Searching among films that contain mercury for a given band gap

Among 11 films that contain mercury, we seek one whose band gap is 0.909 eV, to within 0.070 eV. Each candidate is calculated in turn with r2SCAN, using VASP.

For each candidate, the mean nearest-neighbour distance has already been calculated. The table gives these values.

| candidate | crystal structure | film | mean nearest-neighbour distance (Å) |
|---|---|---|---|
| Hg2TeSe(11-20) | R3m | 6.9 Å | 2.6798 |
| KHg2(110) | Imma | 8.6 Å | 3.2036 |
| LiHg(110) | CsCl type | 6.9 Å | 2.8286 |
| ZnHg4Te5(11-20) | R3m | 6.8 Å | 2.7400 |
| HgTe(10-10) | wurtzite | 4.0 Å | 2.7752 |
| HgPbS2(11-20) | R3m | 4.1 Å | 2.4372 |
| ZnBeHgTe3(010) | Cm | 6.4 Å | 2.5147 |
| MgHg2Te3(100) | I-4m2 | 9.2 Å | 2.7734 |
| CdHgS2(100) | Pmn2_1 | 8.5 Å | 2.4920 |
| HgSe(110) | zinc blende | 10.9 Å | 2.6317 |
| ZnHgSe2(11-20) | R3m | 10.4 Å | 2.4787 |

Since earlier results for films that contain mercury show that a larger mean nearest-neighbour distance mostly accompanies a smaller band gap, we let the mean nearest-neighbour distance guide the choice.

1. For HgPbS2(11-20), the first candidate, the band gap is found to be 2.176 eV.
2. This is too high, so a crystal with a larger mean nearest-neighbour distance is taken next: LiHg(110), with a mean nearest-neighbour distance of 2.8286 Å. It gives 0.000 eV.
3. Assuming a straight-line relation between the last two results, we arrive at a mean nearest-neighbour distance of about 2.6651 Å. Taking Hg2TeSe(11-20), at 2.6798 Å the nearest remaining, we find 0.909 eV.

This meets the requirement, and the search is complete after three runs.